**GaAlN2 (P3m1): control of the density by variation of the share of Al replaced by In**

The aim is to identify the share of Al replaced by In for which the density of GaAlN2 (P3m1) equals 4.739 g/cm³ to within 0.090 g/cm³. This is addressed by calculations with SevenNet 0.13.0 at the SevenNet-0+D3(BJ) level. The settings accessible to the calculations are restricted to 0, 33.3, 66.7 and 100 %.

The search is started at 100 %, which yields 6.497 g/cm³. Since the value at the extreme setting used first was too high, the search was continued on the only remaining side, with 66.7 %. A value of 6.027 g/cm³ was obtained. The target has not yet been reached in the direction taken, and the search is continued at 0 %, where 4.734 g/cm³ is obtained. Since the deviation from 4.739 g/cm³ is within the tolerance, this setting was accepted and the search was terminated after three runs.